We search 9 crystals of space group Fm-3m for a maximum zone-centre phonon frequency without LO shift of 296.52 cm⁻¹. The tolerance is 20.00 cm⁻¹. Candidates are calculated one at a time with PBEsol in GPAW.

Previous calculations already give one property for each candidate. That property is the mean nearest-neighbour distance. The table shows it.

\begin{tabular}{lr}
\hline
candidate & mean nearest-neighbour distance (Å) \\
\hline
Cs2SnF6 & 2.26 \\
Li3Sb & 2.82 \\
Cs2CuBiF6 & 2.41 \\
Cs2NaNiF6 & 2.18 \\
Cs2SiF6 & 2.04 \\
K2TaSbO6 & 2.15 \\
Cs2SnI6 & 3.14 \\
In2SnF6 & 2.22 \\
Cs2GeF6 & 2.13 \\
\hline
\end{tabular}

For crystals of space group Fm-3m, mean nearest-neighbour distance and maximum zone-centre phonon frequency without LO shift tend to move in opposite directions. A larger mean nearest-neighbour distance mostly means a lower maximum zone-centre phonon frequency without LO shift. This trend steers the search.

First candidate: K2TaSbO6, with a maximum zone-centre phonon frequency without LO shift of 869.12 cm⁻¹.

Too high. The next choice is Cs2SnI6, whose mean nearest-neighbour distance is larger, at 3.14 Å. Its result is 158.41 cm⁻¹.

Linear estimate from the last two results: mean nearest-neighbour distance about 2.95 Å. Closest remaining candidate Li3Sb (2.82 Å) gives 344.16 cm⁻¹.

The search ends here without a match. From the results so far and the rule that guided the search, the wanted crystal should have a mean nearest-neighbour distance between 2.82 Å and 3.14 Å. None of the untried candidates has a mean nearest-neighbour distance in that range. The closest result was that of Li3Sb, at 344.16 cm⁻¹.